### Locating the thickness of a film with (100) faces at which NiSi (Pnma) attains a given density of states at the Fermi level

We sought the thickness of a film with (100) faces at which the density of states at the Fermi level of NiSi (Pnma) reaches 0.496 states/eV per atom to within 0.020 states/eV per atom, using LDA calculations in CP2K 2026.2. The geometries were taken from earlier relaxations performed with PBEsol. Runs are available at 5.1, 7.6, 10.2 and 12.7 Å and at no other settings.

The search started at 12.7 Å, where the value obtained was 0.428 states/eV per atom. An extreme setting was used for the first run, and its value fell short of the target. The remaining candidates therefore all lay to one side of it. Moving to 7.6 Å gave 0.571 states/eV per atom. The target is enclosed by the results at 7.6 Å and 12.7 Å. The intermediate setting 10.2 Å was therefore calculated and returned 0.494 states/eV per atom. With this value inside the tolerance, the search was concluded.